This section searches for the pressure that gives GeO2 (rutile) a minimum direct gap of 3.58 eV, within 0.03 eV, using HSE06@PBE in GPAW. The relaxation of the structures was carried out with PBEsol, before the calculations reported here. Calculations are available only at the following settings: 0, 3, 6, 9 and 12 GPa.

A first run at 0 GPa yields 3.42 eV. Since the first run already sat at one end of the range and fell short, the search can only continue in one direction. The next run uses 6 GPa and returns 3.76 eV. Fitting a straight line to the last two runs places the target at about 2.8 GPa. We take 3 GPa, the nearest available setting, which yields 3.59 eV. The result is within the tolerance, which ends the search.

The runs from this workflow are gathered in the table below, in the order of execution.

```
pressure (GPa)  minimum direct gap (eV)
0                                  3.42
6                                  3.76
3                                  3.59
```